This section records a search among 12 films with (100) faces for one with a band gap of 2.835 eV, within 0.100 eV. Each candidate was calculated in turn with r2SCAN in the unnamed plane-wave code. The table below lists the mean nearest-neighbour distance of each candidate, taken from earlier calculations.

```
candidate	crystal structure	film	mean nearest-neighbour distance (Å)
In8Cu3Ag3Sn4(100)	–	10 Å, Sn at the surface	2.7372
ZnHg2TeS2(100)	Imm2	4.3 Å	2.3894
AlIn2BN4(100)	I-4	11.4 Å	1.7158
Zr2Au(100)	I4/mmm	8.3 Å	2.9239
PtSi(100)	Pnma	11.2 Å	2.3862
Ga2In3As5(100)	Imm2	8.4 Å	2.5137
Al2GaInN4(100)	I-4	6.8 Å	1.8602
Li3SbO4(100)	I4/mmm	8.3 Å	1.9690
Pb3O4(100)	Pbam	13.6 Å	2.2189
ZrGeO4(100)	C2/m	11.2 Å	1.8533
Mg2InCuS4(100)	I-42m	8.4 Å	2.3865
LiGeBO4(100)	I-4	4.5 Å	1.5635
```

For films with (100) faces, earlier results indicate that a larger mean nearest-neighbour distance mostly goes with a smaller value of band gap, and I chose the candidates with this in mind.

My first calculation was for Zr2Au(100). The result is 0.000 eV. Too low, so I looked for a smaller mean nearest-neighbour distance and took Li3SbO4(100) (1.9690 Å). The result is 2.748 eV. This is the crystal sought, with a value that matches 2.835 eV within the tolerance.